Target electron affinity of HgSnCO (R3m) reached through the thickness of a film with (11-20) faces

The aim is an electron affinity of 4.30 eV for HgSnCO (R3m), within 0.03 eV. The thickness of a film with (11-20) faces required is searched for with WC in SIESTA 5.4.2. The crystal structures had been relaxed beforehand with PBE. No settings other than 3.6, 7.2, 10.9 and 14.5 Å were considered in the runs.

A first run at 14.5 Å gives 4.76 eV.

A value that is too high was obtained in the first run, which used the extreme setting. Only one side is therefore left, and 10.9 Å is run next, giving 4.60 eV.

The setting is moved on in the same direction to 7.2 Å, as the last step was too short. The result is 4.32 eV.

This result lies within the tolerance, so no further runs are made.

The table below gives every run in the order performed.

\begin{tabular}{lr}
\hline
thickness (Å) & electron affinity (eV) \\
\hline
14.5 & 4.76 \\
10.9 & 4.60 \\
7.2 & 4.32 \\
\hline
\end{tabular}